Screening crystals of space group Cmcm that contain molybdenum for a wanted mean nearest-neighbour distance

The question for this entry: which of 11 crystals of space group Cmcm that contain molybdenum has a mean nearest-neighbour distance of 2.70 Å, within 0.03 Å? We calculate the mean nearest-neighbour distance with PBEsol in VASP 6.6.1, one candidate at a time.

The candidates and their known mean atomic mass are listed in the table below.

```
candidate  mean atomic mass (u)
Mo3B                         75
CaMoO3                       37
AlMoB                        45
MoSiGe                       66
MgMoO4                       31
BaMoO3                       56
TaMo2                       124
WMoO6                        47
WMoO5                        51
MoB                          53
MgMoO3                       34
```

A useful guide for crystals of space group Cmcm that contain molybdenum: in earlier results, a higher mean atomic mass mostly came with a larger mean nearest-neighbour distance. We choose candidates with this in mind. We begin with MoB and obtain 2.07 Å. To bring the value up we choose a higher mean atomic mass: TaMo2 has 124 u and gives 2.71 Å. The result lies within the tolerance, so this crystal is the one we wanted.